The aim is to find the share of Ge replaced by C at which Si8Ge3Sn (Cm) has a volume per atom of 19.908 Å³ (tolerance 0.300 Å³). Calculations were run with PBE in GPAW. The available settings are limited to 0, 33.3, 66.7 and 100 %.

A first calculation at 0 % returns 22.366 Å³. The first run used a setting at one end of the available range, and its value was too high. Only settings on one side therefore remain, and the next is 66.7 %, which gives 17.870 Å³. From a linear estimate the target should lie at roughly 36 %. The run is made at 33.3 %, the closest available setting, and returns 20.084 Å³. The value is accepted, being within the tolerance, and the search ends.